We searched for the biaxial strain in the (001) plane that gave GaP (zinc blende) a mean nearest-neighbour distance of 2.367 Å, within 0.001 Å. The calculations used PBE+rVV10L in VASP. The answer had to come from runs at -1.5, -0.75, 0, +0.75 and +1.5 %. Those were the only settings allowed.

The first run was at +1.5 %. It gave 2.387 Å. We had a value that was too high. The physics was clear: stretching a crystal usually moves its atoms apart. So 0 % came next. Its result was 2.374 Å. From the last two runs, a straight line gave about −0.81 %. We took −0.75 %, the closest available. It gave 2.367 Å. This was within the tolerance. The search stopped.

The table below lists all runs in the order they were made.

| strain (%) | mean nearest-neighbour distance (Å) |
|---|---|
| 1.5 | 2.387 |
| 0 | 2.374 |
| −0.75 | 2.367 |